## A search among crystals of space group I4/mmm for a chosen mean nearest-neighbour distance

Of 12 crystals of space group I4/mmm, the aim was to identify one with a mean nearest-neighbour distance of 2.174 Å, to within 0.030 Å. The mean nearest-neighbour distance was obtained with PBE in VASP, candidate by candidate.

The mean atomic mass of each candidate was already known and is listed in the following table.

```json
[
  {"candidate": "YAu2Si2", "mean atomic mass (u)": 107.8},
  {"candidate": "Ge2Sn", "mean atomic mass (u)": 88.0},
  {"candidate": "NiIrRu2", "mean atomic mass (u)": 113.3},
  {"candidate": "ScAl8Cu4", "mean atomic mass (u)": 39.6},
  {"candidate": "Sr4Ti2NbSnO12", "mean atomic mass (u)": 42.5},
  {"candidate": "Ni2Cu", "mean atomic mass (u)": 60.3},
  {"candidate": "Pb5Te4S", "mean atomic mass (u)": 157.8},
  {"candidate": "Sr4As2O", "mean atomic mass (u)": 73.8},
  {"candidate": "Sr3Ti2O7", "mean atomic mass (u)": 39.2},
  {"candidate": "Hf3Nb2C5", "mean atomic mass (u)": 78.1},
  {"candidate": "YGa2Pt2", "mean atomic mass (u)": 123.7},
  {"candidate": "CsAuBr3", "mean atomic mass (u)": 113.9}
]
```

In selecting candidates, I relied on the trend found earlier for crystals of space group I4/mmm: those with a higher mean atomic mass mostly showed a larger mean nearest-neighbour distance.

The calculation for Hf3Nb2C5, the first candidate, gave 2.265 Å.

As the result lay above the target, Ni2Cu was taken next for its lower mean atomic mass of 60.3 u, and it gave 2.475 Å.

The result for Ni2Cu moved away from the target, against the rule of thumb, which showed that the mean atomic mass was not all that mattered. The search was continued. Since the result was too high, the next candidate was chosen with a lower mean atomic mass. This was Sr3Ti2O7 (39.2 u), which gave 2.128 Å.

From the last two results, a straight line suggested a mean atomic mass of about 42.0 u. Among those left, Sr4Ti2NbSnO12 was nearest at 42.5 u, and its result was 2.161 Å.

This crystal met the target within the tolerance, which concluded the search after four runs.